How strain along [0001] under uniaxial stress controls the uniaxial stress of Ba3N (P6_3/mcm)

At what strain along [0001] under uniaxial stress does the uniaxial stress of Ba3N (P6_3/mcm) reach 0.52 GPa, within 0.05 GPa? Calculations with PET-OMat-S in UPET answer this. For this search, the available settings are -1, -0.5, +0.5 and +1 %. Values in between cannot be calculated.

First try: +0.5 %. This gives 0.26 GPa.

Our value is too low. Because more stretching needs more tensile stress, the search moves toward +1 %. That run gives 0.50 GPa. That is close enough to 0.52 GPa. The search stops after two runs.